### Finding the strain along [11-20] under uniaxial stress that gives Si (P6_3/mmc) a target minimum direct gap

We determine, through calculations with PBE in GPAW, the strain along [11-20] under uniaxial stress at which the minimum direct gap of Si (P6_3/mmc) equals 0.79 eV within 0.01 eV. Runs were possible at 0, +0.5, +1 and +1.5 % and at no other settings, which limits the question to these points.

At 0 %, the initial run gives 0.98 eV.

With the first run at a limit of the range and its value too high, the search could move in one direction only. It turned next to +0.5 %, and the result was 0.92 eV.

A linear estimate from the last two runs points to about +1.58 %, so we run at +1.5 %, the closest available setting, and obtain 0.79 eV.

The result falls within the tolerance, which ends the search after three runs.